The aim was to find the pressure at which the minimum direct gap of Na2O (antifluorite) reached 2.761 eV, within 0.020 eV. Calculations with r2SCAN in GPAW 26.7.0 were used to answer this. Calculations could be carried out only at 0, 2.5, 5 and 7.5 GPa.

The first run, at 0 GPa, gave 2.586 eV. A value that was too low came from the first run, which had used the setting at the end of the range. The search therefore continued with 5 GPa on the only side left, and this run gave 2.926 eV.

From the last two runs, a linear estimate placed the target near 2.6 GPa. The nearest available setting, 2.5 GPa, gave 2.767 eV. The result lay close enough to the target of 2.761 eV, so the search stopped here.